## Finding the biaxial strain in the (0001) plane at which GaIn3Se2S2 (P3m1) reaches a given density

At what biaxial strain in the (0001) plane does the density of GaIn3Se2S2 (P3m1) reach 4.927 g/cm³, to within 0.010 g/cm³? We answer this with calculations using PBE+D3(BJ) in Quantum ESPRESSO. The setting cannot be varied freely here, because results can be obtained at -1.5, 0, +1.5 and +3 % and at no other values.

We begin at 0 % and obtain 5.017 g/cm³. So far the value is too high. Since stretching a crystal usually lowers its density, the next setting should lie on the side that corrects this, and we therefore try +3 %, which gives 4.839 g/cm³. The straight line through the two latest runs meets the target at about +1.5 %. Taking the nearest available setting, +1.5 %, we find 4.922 g/cm³. This falls within the tolerance, and with it the search ends after three runs in all.